For GePbB2C (Ima2), we are looking for the pressure that gives a lattice parameter a of 8.511 Å within 0.060 Å. Each run is a MACE-MPA-0 calculation in MACE. For now, the set of settings we can run is limited to 0, 3, 6, 9 and 12 GPa.

Starting from 0 GPa, we get 8.948 Å. Our current value is too high, and pressure usually shortens the lattice parameters. That tells us which side to search, so the next setting was 3 GPa, giving 8.493 Å. This is close enough to the target of 8.511 Å, and we stop after two runs.